Target: an ionisation energy of 4.60 eV ± 0.08 eV, among 15 films with (100) faces. Each ionisation energy is calculated individually with PBE in VASP. Previous calculations provide the mean nearest-neighbour distance of every candidate, as listed below.

\begin{tabular}{lrrr}
\hline
candidate & crystal structure & film & mean nearest-neighbour distance (Å) \\
\hline
Al2GaAs2N(100) & Imm2 & 7.6 Å & 2.0755 \\
HfSiO4(100) & I-4m2 & 7.5 Å & 1.8078 \\
WO3(100) & P4/ncc & 13.4 Å & 1.8120 \\
ZrSiO4(100) & I-4m2 & 7.5 Å & 1.8102 \\
ScAlGa2O6(100) & – & 12 Å, Sc at the surface & 1.8744 \\
CaMg2Sn2S5(100) & I4/mmm & 4.0 Å & 2.5508 \\
BaClF(100) & P4/nmm & 6.6 Å & 2.7486 \\
Pb5Se2S3(100) & Imm2 & 6.4 Å & 2.6985 \\
Mg3ZnO4(100) & I4/mmm & 10.7 Å & 2.1156 \\
Tl2Ag2AsCl(100) & Pmn2\_1 & 6.9 Å & 2.6697 \\
Mg5Te2S3(100) & I-4m2 & 4.3 Å & 2.4903 \\
Al2GaSb2As(100) & Imm2 & 8.6 Å & 2.5456 \\
Na2MgZnSb2(100) & – & 9 Å, Mg at the surface & 2.8812 \\
Pb5SeS4(100) & C2/m & 18.5 Å & 2.8532 \\
Sr2TiSnO6(100) & P4/mbm & 5.7 Å & 2.0314 \\
\hline
\end{tabular}

Earlier results for films with (100) faces show that those with a larger mean nearest-neighbour distance mostly have a lower ionisation energy. This guides the choice of the next candidate.

Starting with Mg5Te2S3(100), we obtain an ionisation energy of 4.88 eV. The result is above the target. We move to a larger mean nearest-neighbour distance and try CaMg2Sn2S5(100) (2.5508 Å), which gives 5.13 eV. For CaMg2Sn2S5(100), the result moved the wrong way. The mean nearest-neighbour distance is evidently not the only factor. Since the value is too high, we choose BaClF(100), whose mean nearest-neighbour distance is larger at 2.7486 Å. The result is 6.00 eV. This runs against the rule of thumb. The result for BaClF(100) lies further from the target, so the mean nearest-neighbour distance does not tell the whole story. Since the value is too high, we choose Na2MgZnSb2(100), whose mean nearest-neighbour distance is larger at 2.8812 Å. The result is 3.44 eV. A straight line through the two latest results suggests a mean nearest-neighbour distance of about 2.8211 Å. The next run is for Pb5SeS4(100), at 2.8532 Å, and gives 4.57 eV. It is the crystal that was looked for, found after five runs.